We want to find the share of Ti replaced by Al at which the lattice parameter c of Ti2O3 (R-3c) reaches 13.5716 Å, within 0.0300 Å. To answer this, we run calculations with BLYP+U in VASP. We can only run the calculations at 0, 50, 75 and 100 %.

At 100 %, our first run yields 13.2081 Å.

I start at one end of the range, and the result falls short. This leaves settings on one side only. With 75 %, the value becomes 13.4877 Å.

We are moving the right way but have not yet reached the target, so we continue to 0 % and obtain 13.7857 Å.

Drawing a straight line through the last two results, we place the target at about 54 %. At 50 %, the nearest setting we can use, the result is 13.6271 Å.

Settings 50 % and 75 % sit next to each other, and their results enclose 13.5716 Å. Neither one is close enough, so the search ends without a match. The nearest result comes from 50 % (13.6271 Å). Interpolating linearly between them gives about 60 %.

The following table summarises each run of this search in the order it takes place.

| share replaced (%) | c (Å) |
|---|---|
| 100 | 13.2081 |
| 75 | 13.4877 |
| 0 | 13.7857 |
| 50 | 13.6271 |